The aim is to find, among 8 crystals that contain cadmium, a crystal whose Fermi velocity is 9.76 ×10⁵ m/s, to within 0.50 ×10⁵ m/s. Candidates are calculated one after the other using r2SCAN+D3(BJ) in GPAW 26.7.0.

From earlier calculations, the candidates have the following values of volume per atom.

```
candidate     structure  volume per atom (Å³)
Cd2Si      antifluorite                21.549
CdSe          rock salt                22.479
ZnCd            WC type                17.504
Cd2AgAu         Heusler                18.319
LiCd2Ge           F-43m                18.889
CdAg          CsCl type                18.251
SrCd          CsCl type                32.082
Cd2BiCl             R3m                33.646
```

For crystals that contain cadmium, earlier results point to a simple pattern: the volume per atom and the Fermi velocity tend to move in opposite directions. A larger volume per atom mostly means a lower Fermi velocity, and the choice follows from that.

1. A first calculation for Cd2AgAu yields a Fermi velocity of 15.20 ×10⁵ m/s.
2. Too high. Moving to a larger volume per atom, the next choice is CdSe (22.479 Å³), which yields 3.14 ×10⁵ m/s.
3. From a straight line through the last two points, the target corresponds to a volume per atom of roughly 20.195 Å³. Among the remaining crystals, LiCd2Ge with 18.889 Å³ comes closest. It gives 10.04 ×10⁵ m/s.

So this is the crystal in question, and the search stops after three runs.